Finding the strain along [001] under uniaxial stress that gives CuAu (P4/mmm) a chosen uniaxial stress

Calculations with EAM in LAMMPS 22 Jul 2025 are used to find out at which strain along [001] under uniaxial stress the uniaxial stress of CuAu (P4/mmm) equals -1.202 GPa, within 0.200 GPa. Only the following settings are available for runs: -3, -1.5, +1.5 and +3 %.

The run at +1.5 % comes first and gives 1.273 GPa. The value so far is too high. Since more stretching needs more tensile stress, the next setting should be -3 %. The run at -3 % gives -2.434 GPa. A straight line through the last two runs reaches the target at about -1.5 %. The nearest available setting is -1.5 %, which gives -1.234 GPa. We have reached the target of -1.202 GPa within the tolerance, which ends the search.

The runs discussed so far are summarised below, in the sequence in which they were performed.

```
strain (%)	uniaxial stress (GPa)
1.5	1.273
-3	-2.434
-1.5	-1.234
```